## A search among crystals of space group P4/mmm for a crystal with a given maximum zone-centre phonon frequency without LO shift

Which of 10 crystals of space group P4/mmm has a maximum zone-centre phonon frequency without LO shift of 173.8 cm⁻¹, within 20.0 cm⁻¹? We calculate the maximum zone-centre phonon frequency without LO shift one candidate at a time with PET-MAD-S 1.6 in UPET.

For each candidate, the bulk modulus has already been calculated, and these values are collected in the following table.

```
candidate  bulk modulus (GPa)
BaYSe2F                    58
Hf2SeSCl4                  58
Rb2ClF                     20
RbBr2F                     21
Al2CuIr                   154
CuAgCl2                    53
HfNbC2                    252
Sr2PH                      42
TiAl2W                    147
NaCuBr2                    36
```

For crystals of space group P4/mmm, earlier results indicate that the maximum zone-centre phonon frequency without LO shift is mostly higher where the bulk modulus is higher, and the search made use of this.

The first calculation, for Hf2SeSCl4, yields 488.8 cm⁻¹.

The value exceeds the target, so the next candidate has a lower bulk modulus. This is Rb2ClF, with 20 GPa, and it gives 182.9 cm⁻¹.

That places it within the tolerance, and the search concludes after two runs.